Which of the crystals with the cubic perovskite structure that contain oxygen has the wanted density

The task is to find, among 14 crystals with the cubic perovskite structure that contain oxygen, one whose density is 6.0 g/cm³ within 0.1 g/cm³. The density comes from PBEsol calculations in VASP 6.6.1, run for one candidate at a time. The mean atomic mass is already known for every candidate and is listed below.

| candidate | mean atomic mass (u) |
|---|---|
| CaWO3 | 54.38 |
| NdGaO3 | 52.39 |
| MgCrO3 | 24.86 |
| SrZrO3 | 45.37 |
| AlInO3 | 37.96 |
| BaVO3 | 47.25 |
| SmNiO3 | 51.41 |
| SrGeO3 | 41.65 |
| BaMoO3 | 56.26 |
| LaNbO3 | 55.96 |
| NdCoO3 | 50.23 |
| InFeO3 | 43.73 |
| GaCoO3 | 35.33 |
| MgPbO3 | 55.90 |

Among crystals with the cubic perovskite structure that contain oxygen, a higher mean atomic mass has mostly gone with a higher density in earlier results, so the next candidate is chosen accordingly.

Starting with MgCrO3, the calculated density is 4.2 g/cm³. The result is below the target, so I moved to a crystal with a higher mean atomic mass, namely SrGeO3 at 41.65 u. It gives 6.3 g/cm³. Drawing a straight line through the last two results gives a mean atomic mass of roughly 39.25 u. The closest remaining match is AlInO3 at 37.96 u, with a result of 6.3 g/cm³. To bring the value down, the next candidate has a lower mean atomic mass: GaCoO3 (35.33 u). The result is 6.1 g/cm³. With this result inside the tolerance, the search is complete after four runs.